The question addressed here is at which biaxial strain in the (001) plane the volume per atom of Si2GeO6 (C222) reaches 14.410 Å³, within 0.020 Å³. It is answered by LDA calculations in VASP 6.6.1. Calculations can be carried out only at -2, -1, 0, +1 and +2 %.

The first run, at -1 %, gives 14.293 Å³. The current value is too low. It is known that stretching a crystal usually gives it more volume. The search therefore moves to +1 %, which yields 14.505 Å³.

The straight line through the two most recent results meets the target at roughly +0.1 %. At 0 %, the nearest setting that can be used, the calculation gives 14.403 Å³. Since this is within the tolerance, the search terminates here, having required three runs.